### Screening crystals that contain tungsten for a target minimum direct gap

Using r2SCAN+rVV10 in the unnamed plane-wave code, I calculate the minimum direct gap of 8 crystals that contain tungsten one at a time until one reaches 1.11 eV within 0.02 eV. The geometries come from a prior relaxation carried out with PBE+D3(BJ). I start from the known mean atomic mass of the candidates, listed here.

| candidate | structure | mean atomic mass (u) |
|---|---|---|
| WMo3Se4S4 | Cm | 76 |
| WMoSe3S | P3m1 | 91 |
| W2SeS3 | Cm | 90 |
| W4Te3Se5 | Cm | 126 |
| WMoS4 | C2/m | 68 |
| W2Mo2Se7S | Cm | 95 |
| WTeS | Cm | 114 |
| W2Mo2SeS7 | Pm | 72 |

For crystals that contain tungsten, earlier results link a higher mean atomic mass to a lower value of minimum direct gap in most cases. I pick candidates with this in mind.

My first run is for W2Mo2SeS7, and the result is 1.48 eV. That is too high, so I take a crystal with a higher mean atomic mass next: WMoSe3S, whose mean atomic mass is 91 u. It gives 1.11 eV. With this crystal the search is complete after two runs.